We want to find, among 10 crystals that contain molybdenum, one whose shear modulus is 67 GPa to within 5 GPa. Each candidate is calculated in turn with PBE in CP2K 2026.2. We start from the volume per atom of each candidate, which earlier calculations provide, as shown in the following table.

| candidate | structure | volume per atom (Å³) |
|---|---|---|
| Ti2PtMo | Heusler | 15.537 |
| MoSiO4 | Cmmm | 9.555 |
| MoP | WC type | 14.544 |
| LaMoGe3 | P6_3/mmc | 20.433 |
| VMoSi2 | Pmmm | 13.749 |
| MoPb2 | P6_222 | 22.817 |
| ReMoO6 | P4mm | 13.701 |
| MoSi2 | I4/mmm | 13.602 |
| TaMoC2 | P4/mmm | 10.736 |
| WMoSiC | P3m1 | 12.615 |

Since earlier results for crystals that contain molybdenum show that those with a larger volume per atom mostly have a lower shear modulus, we let the volume per atom guide which candidate comes next.

For WMoSiC, the first candidate, the calculation yields 159 GPa.

That is too high, so a crystal with a larger volume per atom is next: LaMoGe3, whose volume per atom is 20.433 Å³. It gives 65 GPa.

This crystal meets the tolerance, and the search closes after two runs.